The aim of this search is to find which of 11 crystals with the wurtzite structure has a minimum direct gap of 3.737 eV, within 0.100 eV. The minimum direct gap is calculated with G0W0@PBEsol in VASP 6.6.1 for one candidate at a time. All structures entering these calculations had previously been relaxed with PBE.

The known values of the mean atomic mass for the candidates are collected in the following table.

```
candidate	mean atomic mass (u)
BN	12
InP	73
AlP	29
ZnO	41
AlAs	51
BeTe	68
CuCl	49
MgTe	76
CuI	95
SiC	20
GeC	42
```

Among crystals with the wurtzite structure, earlier results show that those with a higher mean atomic mass mostly have a smaller minimum direct gap. This trend guided the choice of candidates.

The first calculation is made for InP and gives 0.921 eV. With the result too low, GeC is chosen next for its lower mean atomic mass of 42 u. It gives 3.712 eV. This crystal therefore meets the target of 3.737 eV, and no further candidates need to be examined.